### Finding the share of Cu replaced by Ni that gives Cu3Sn (Pmmn) a set density

The task: find the share of Cu replaced by Ni that gives Cu3Sn (Pmmn) a density of 9.05 g/cm³, within 0.03 g/cm³. We calculate with MACE-MPA-0 in MACE. Only a fixed set of settings is available: 0, 16.7, 50 and 100 %.

We start at 100 %. The result is 9.46 g/cm³. The first run used a setting at one end of the range and gave a value that is too high. Only settings on one side remain. The next run therefore uses 50 %, which gives 9.26 g/cm³. We are closer but not there. So we continue to 16.7 % and get 9.03 g/cm³. This meets the target of 9.05 g/cm³. The search ends.